**Screening crystals that contain hafnium for a target mean nearest-neighbour distance**

This entry searches 14 crystals that contain hafnium for a mean nearest-neighbour distance of 1.97 Å within 0.02 Å, calculating one candidate at a time by PET-MAD-S 1.6 in UPET.

The table below gives the known mean atomic mass of all candidates.

<table>
<tr><th>candidate</th><th>structure</th><th>mean atomic mass (u)</th></tr>
<tr><td>Zr3HfMo2N6</td><td>P-3m1</td><td>60.68</td></tr>
<tr><td>HfTa2NbC4</td><td>R3m</td><td>85.17</td></tr>
<tr><td>HfMoO5</td><td>C2</td><td>50.63</td></tr>
<tr><td>HfSi4GeN8</td><td>Pm</td><td>33.97</td></tr>
<tr><td>ZrHfNb2N4</td><td>Pmm2</td><td>63.94</td></tr>
<tr><td>Zr3HfCN3</td><td>R3m</td><td>63.27</td></tr>
<tr><td>HfWSiC</td><td>R3m</td><td>100.61</td></tr>
<tr><td>Zr2HfN2</td><td>P2/m</td><td>77.79</td></tr>
<tr><td>Hf2TiC3</td><td>P-3m1</td><td>73.48</td></tr>
<tr><td>Hf2TiCN2</td><td>Pm</td><td>74.15</td></tr>
<tr><td>HfZn2SnN4</td><td>Pc</td><td>60.50</td></tr>
<tr><td>HfC</td><td>P6_3/mmc</td><td>95.25</td></tr>
<tr><td>Ba2ZrHfO6</td><td>Fm-3m</td><td>64.04</td></tr>
<tr><td>Hf6Ta2Si2GeC</td><td>C2</td><td>131.14</td></tr>
</table>

Among crystals that contain hafnium, a higher mean atomic mass has mostly gone with a larger mean nearest-neighbour distance in earlier results. I let this guide which candidate to try.

The first candidate is Hf2TiCN2, and its mean nearest-neighbour distance comes out as 2.22 Å.

Too high. I therefore pick HfMoO5, whose mean atomic mass is lower at 50.63 u, and obtain 1.88 Å.

Drawing a straight line through the two latest results, I expect the target at a mean atomic mass of roughly 56.86 u. Among those left, HfZn2SnN4, at 60.50 u, is nearest, and I obtain 2.05 Å.

After three runs, I have not found a suitable crystal. The results and the search rule place the mean atomic mass of the wanted crystal between 50.63 u and 60.50 u, and no candidate left untried lies in that interval. The nearest value I obtained was 2.05 Å, for HfZn2SnN4.